Calculations with r2SCAN in VASP are used to find the biaxial strain in the (001) plane at which the density of W2Mo (Cmme) equals 16.06 g/cm³ within 0.05 g/cm³. Only the settings 0, +1.2, +2.4 and +3.6 % are available for calculation, and no values in between can be run.

The first run, at 0 %, gives 16.16 g/cm³. It is known that stretching a crystal usually lowers its density. Because the current value is too high, the next run used +1.2 % and obtained 15.93 g/cm³. No available setting meets the tolerance. The target of 16.06 g/cm³ falls between the results of the adjacent settings 0 % and +1.2 %, with 0 % the closer at 16.16 g/cm³. By linear interpolation the target would be reached at about +0.5 %.